For 13 crystals of three elements, the maximum zone-centre phonon frequency without LO shift is computed one by one with MACE-MPA-0 using MACE 0.3.16, until a value of 181.42 cm⁻¹ within 20.00 cm⁻¹ is found. The volume per atom of each candidate is known from earlier calculations and is listed in the following table.

| candidate | volume per atom (Å³) |
|---|---|
| In2Ni3Sn (P6/mmm) | 17.5 |
| YNbO4 (Pmc2_1) | 12.8 |
| GaInO3 (P6_3/mmc) | 12.0 |
| In5AsP4 (R3m) | 27.3 |
| Li5SbO (F-43m) | 17.2 |
| MoTe2O9 (Cmmm) | 15.1 |
| NiPbC (half-Heusler) | 15.8 |
| Al2SbP (P3m1) | 24.9 |
| RbLiTe2 (P6_3/mmc) | 39.3 |
| Zn3SnO4 (P3m1) | 13.8 |
| Y4P2Se3 (P-6m2) | 27.4 |
| CoNi2B3 (C2/m) | 7.9 |
| Ga2BAs3 (P3m1) | 20.5 |

The choice is guided by earlier results for crystals of three elements, in which the maximum zone-centre phonon frequency without LO shift is mostly lower where the volume per atom is larger.

A first calculation is made for Zn3SnO4, giving 543.48 cm⁻¹. Since the result is too high, a larger volume per atom is required. The candidate In5AsP4 (27.3 Å³) gives 322.86 cm⁻¹. A straight line through the last two results puts the target at a volume per atom of about 36.0 Å³. Of the candidates left, RbLiTe2 comes nearest, at 39.3 Å³. It gives 198.81 cm⁻¹. The target, 181.42 cm⁻¹, is met by this crystal, which is therefore the one sought.